Setting the lattice parameter b of Ge2SnN4 (Pm) by adjusting the share of Ge replaced by Si

We want the share of Ge replaced by Si at which Ge2SnN4 (Pm) has a lattice parameter b of 3.06 Å, give or take 0.01 Å, and find it with PET-MAD-S 1.6 in UPET 0.3.1. Only the settings 0, 25, 50, 75 and 100 % are available for runs.

The first run, at 50 %, gives 3.12 Å. Too high, then, and with one run there is no telling which direction helps. A run at 0 % follows and yields 3.20 Å. Since the last step took the result further from the target, we go the other way to 75 %. The result is 3.09 Å. On a straight line through the two most recent points, the target would be met at about 95 %. The closest available setting, 100 %, gives 3.06 Å. That is close enough to the target of 3.06 Å, and the search stops after four runs.

The table below lists every run described above, in the order they were carried out.

```
share replaced (%)  b (Å)
50                   3.12
0                    3.20
75                   3.09
100                  3.06
```